**A target ionisation energy among films with (11-20) faces**

Among 13 films with (11-20) faces, which one has an ionisation energy of 8.19 eV, within 0.10 eV? We calculate the ionisation energy one candidate at a time with HSE06 in VASP. The geometries used here come from an earlier relaxation with r2SCAN.

From earlier calculations we already know the band gap of each candidate, which is listed here:

| candidate | crystal structure | film | band gap (eV) |
|---|---|---|---|
| LiTaO3(11-20) | R3c | 7.8 Å | 4.6 |
| AlGa2Sb2As(11-20) | P3m1 | 6.4 Å | 0.7 |
| Zn4SeS3(11-20) | P3m1 | 7.7 Å | 3.7 |
| MgHg2Te2S(11-20) | P3m1 | 8.9 Å | 1.8 |
| PbTe(11-20) | NiAs type | 13.5 Å | 1.0 |
| MgZn2Se3(11-20) | P3m1 | 4.1 Å | 3.5 |
| SiSn(11-20) | wurtzite | 4.2 Å, H-capped | 3.4 |
| ScTlS2(11-20) | P6_3/mmc | 9.3 Å | 2.1 |
| ZnHgTeSe(11-20) | R3m | 8.6 Å | 1.8 |
| ZnGeN2(11-20) | R3m | 4.8 Å | 1.6 |
| Zn2BeSe2S(11-20) | P3m1 | 5.7 Å | 3.1 |
| Al3Ga2As5(11-20) | R3m | 6.0 Å | 0.9 |
| NaBiO3(11-20) | R-3 | 8.4 Å | 2.4 |

We lean on earlier results for films with (11-20) faces here, which show that those with a larger band gap mostly also have a higher ionisation energy.

We start with MgZn2Se3(11-20), and its ionisation energy comes out as 6.55 eV. Since that is too low, LiTaO3(11-20), with a larger band gap of 4.6 eV, is next. Result: 8.11 eV. So the search stops here, since this crystal is the one we were after, found after two runs.